The goal is an ionisation energy of 8.33 eV, within 0.10 eV. There are 12 films with (100) faces to choose from, and each is calculated with PBE+D3 in CP2K only when needed. The crystal structures were relaxed beforehand with PBEsol, a different method from the one used for these values.

Earlier calculations give the band gap of each candidate, listed in the table below.

```
candidate       crystal structure    film  band gap (eV)
SnPbOF2(100)                 Pmmn  11.9 Å          2.531
BaLiGaP2(100)               I-4m2   4.0 Å          1.003
Ga3In2As5(100)                 C2  18.5 Å          0.884
SiGeO4(100)                Pmn2_1   8.3 Å          1.142
GeO2(100)                  rutile  11.1 Å          1.992
CdSO4(100)                 Pmn2_1   9.8 Å          2.995
GaAlSb2(100)                P-4m2  15.2 Å          0.487
AlGaO3(100)                  C2/m  17.7 Å          3.281
Al2BP3(100)                 I-4m2   7.2 Å          0.290
Al5As2P3(100)                Imm2   7.9 Å          1.346
LaBiSe2O(100)              P4/nmm   4.1 Å          1.016
Mg2SiSnN4(100)                I-4   4.7 Å          0.797
```

In earlier results for films with (100) faces, crystals with a larger band gap mostly show a higher ionisation energy. That is the rule used here to select candidates.

Starting with SiGeO4(100), the result is 6.82 eV.

That is too low, so the next candidate should have a larger band gap: GeO2(100), with 1.992 eV. It gives 8.35 eV.

Here the search ends, since this is the crystal we wanted.